Search over biaxial strain in the (111) plane for a target mean nearest-neighbour distance in Ni3Ge (Cu3Au type)

Below, the biaxial strain in the (111) plane is varied for Ni3Ge (Cu3Au type) until its mean nearest-neighbour distance lies within 0.008 Å of 2.502 Å. The calculations were done in the chgnet package with CHGNet 0.3.0. Results can be looked up for the settings -4.5, -3, -1.5 and 0 %, but not for any intermediate setting.

The search begins with a run at 0 %. The result is 2.523 Å. The value so far is too high. Since stretching a crystal usually moves its atoms apart, the next run moves to −1.5 %, which gives 2.485 Å. Neither −1.5 % nor 0 %, which are adjacent settings, gives a result within the tolerance, although 2.502 Å falls between their results. Of the two, −1.5 % is closer, with 2.485 Å. A linear estimate places the crossing at about −0.8 %.